**Setting the band gap of Y3Sc2GaN6 (P3m1) by biaxial strain in the (11-20) plane**

I ran PBEsol in Quantum ESPRESSO to find the biaxial strain in the (11-20) plane at which Y3Sc2GaN6 (P3m1) reaches a band gap of 0.262 eV. The tolerance was 0.001 eV. I can only run it at -1.6, -0.8, 0, +0.8 and +1.6 %.

I started at 0 %. That gives 0.245 eV. This is too low. I needed a second point to see the direction. At -0.8 % I get 0.209 eV. The result moved away from the target. The next run, at +0.8 % on the other side, gives 0.259 eV. The last step helped, but not enough. +1.6 %, further along, gives 0.264 eV. No setting meets the tolerance. +0.8 % and +1.6 % are neighbours, and the target of 0.262 eV falls between their results. Both miss it by too much. The nearest is +1.6 % at 0.264 eV. Interpolating linearly, the target would be reached near +1.28 %.

For reference, this is the full list of runs in order.

| strain (%) | band gap (eV) |
|---|---|
| 0 | 0.245 |
| -0.8 | 0.209 |
| 0.8 | 0.259 |
| 1.6 | 0.264 |